# Searching among crystals of space group R3m for a given effective electron mass

Which of 9 crystals of space group R3m reaches an effective electron mass of 0.051 mₑ, within 0.008 mₑ? To answer this, the effective electron mass is calculated with PBEsol in VASP, one candidate after another. For each of the candidates, the minimum direct gap is known from previous calculations, as summarised in the table that follows.

```
candidate    minimum direct gap (eV)
Mg4TeSe3                       1.468
Mg2Zn2SeS3                     1.748
AlGa6As3P4                     0.967
Mg2Cd4HgSe7                    0.309
MgZn3O4                        0.994
Zr4NiPt3Ge4                    1.276
Si6Ge                          1.252
GePbTeS                        0.414
AlIn3SbP3                      0.347
```

The choice of candidates is guided by earlier results for crystals of space group R3m, in which the effective electron mass is mostly larger where the minimum direct gap is larger.

The first crystal calculated is MgZn3O4, which gives 0.183 mₑ. Since this is too high, a crystal with a smaller minimum direct gap is taken next: GePbTeS, with a minimum direct gap of 0.414 eV, which gives 0.142 mₑ. The result is too high, so a candidate with a smaller minimum direct gap is needed, and Mg2Cd4HgSe7, at 0.309 eV, gives 0.052 mₑ. This crystal thus meets the target of 0.051 mₑ, which concludes the search.